## Locating the pressure that yields a desired elastic constant C44 for BN (zinc blende)

At which pressure does the elastic constant C44 of BN (zinc blende) reach 478.20 GPa, within 1.00 GPa? We answer this with PBEsol calculations in Quantum ESPRESSO. Calculations are available only at 0, 2, 4, 6 and 8 GPa.

A first calculation at 0 GPa returns 456.23 GPa.

The first run used a setting at one end of the available range and gave a value below the target, so only settings on one side remain. The next run, at 2 GPa, gives 461.77 GPa.

A linear estimate from the last two points places the target near 7.9 GPa. We run the closest setting, 8 GPa, and obtain 477.87 GPa.

No further adjustment is required, as this result meets the tolerance.